Searching crystals that contain copper for a given maximum zone-centre phonon frequency without LO shift

This entry searches 11 crystals that contain copper for one with a maximum zone-centre phonon frequency without LO shift of 685 cm⁻¹, within 20 cm⁻¹. Each candidate is calculated in turn with PBE in VASP.

The table below lists the mean nearest-neighbour distance of each candidate, taken from earlier calculations.

| candidate | structure | mean nearest-neighbour distance (Å) |
|---|---|---|
| InNiCuAg | F-43m | 2.7205 |
| LiCuF2 | P4/mmm | 2.0585 |
| CuRh | WC type | 2.6532 |
| ZnCuO2 | P-4m2 | 1.9890 |
| AlGa2Cu3O6 | C2/m | 1.9046 |
| Ti2GaCuO6 | R3 | 1.9183 |
| AlInCu2Se4 | P-3m1 | 2.3747 |
| TiCuRuW | P4mm | 2.6089 |
| GaCuTeSe | P4/mmm | 2.7429 |
| Al2Cu | antifluorite | 2.5054 |
| ScZn2CuSe4 | I-42m | 2.4811 |

Among crystals that contain copper, a larger mean nearest-neighbour distance has mostly gone with a lower maximum zone-centre phonon frequency without LO shift in earlier results. That is a useful guide for picking the next candidate. The first candidate is CuRh, and its maximum zone-centre phonon frequency without LO shift comes out as 247 cm⁻¹. The value falls short, so the search turns to AlGa2Cu3O6, whose mean nearest-neighbour distance is smaller at 1.9046 Å. Its result is 694 cm⁻¹. This crystal is within the tolerance, and the search is complete.